**Finding a crystal with a target formation energy among crystals that contain aluminium**

We screen 11 crystals that contain aluminium for a formation energy of -0.64 eV/atom, allowing 0.05 eV/atom, with sequential LDA calculations in SIESTA.

Earlier calculations give the following values of volume per atom for the candidates.

| candidate | structure | volume per atom (Å³) |
|---|---|---|
| AlP | zinc blende | 20.2 |
| AlInSbAs | P3m1 | 28.2 |
| AlIn3SbAsP2 | Ima2 | 26.5 |
| AlSiS | R-3m | 20.9 |
| InAlSb2 | Pmc2_1 | 31.2 |
| AlCuAgPt | Pmmm | 13.9 |
| Al2In4Sb3P3 | Cm | 27.5 |
| Al2GaSb2As | P3m1 | 26.5 |
| GaAlN2 | Cm | 10.7 |
| Zr2HfTi3Al2Ni | Amm2 | 17.2 |
| Y3Sc2Al3N8 | Cm | 11.8 |

We select candidates using earlier results for crystals that contain aluminium, in which a larger volume per atom mostly accompanies a higher formation energy.

We start with AlInSbAs and obtain a formation energy of -0.21 eV/atom. To bring the value down, we move to AlSiS, which has a smaller volume per atom (20.9 Å³). Its result is -0.65 eV/atom. The value matches the target of -0.64 eV/atom within the tolerance, so this crystal ends the search after two runs.